Search for a target band gap in a set of crystals that contain oxygen

Which of 9 crystals that contain oxygen has a band gap of 3.5 eV, within 0.1 eV? The band gap is calculated for one candidate at a time with RPBE in GPAW. The structures used here are those obtained from an earlier relaxation with PBE. For all candidates, the mean atomic mass is available in advance, as follows.

| candidate | structure | mean atomic mass (u) |
|---|---|---|
| NaRuO2 | R-3m | 39 |
| Si3SnO8 | C2 | 28 |
| ZrWO4 | Pc | 57 |
| HfWO4 | Cmmm | 71 |
| AlGaCd3SnO8 | Cm | 49 |
| WMoO6 | P4mm | 47 |
| ScGaO3 | Cm | 33 |
| SrAl2SnO6 | R32 | 36 |
| LaAl2BiO6 | I-42m | 50 |

Earlier results for crystals that contain oxygen show that those with a higher mean atomic mass mostly have a smaller band gap. This relation guides the choice of the next candidate.

1. Calculation begins with LaAl2BiO6, which gives 2.6 eV.
2. The result is too low, so a crystal with a lower mean atomic mass is taken next: NaRuO2, with a mean atomic mass of 39 u. It gives 0.0 eV.
3. The result for NaRuO2 moved away from the target, contrary to the rule of thumb, so mean atomic mass is not all that matters. The search continues. Being too low, the last result points to a lower mean atomic mass. Si3SnO8, with 28 u, is calculated next and gives 3.5 eV.

This candidate satisfies the target within the tolerance, which completes the search after three runs.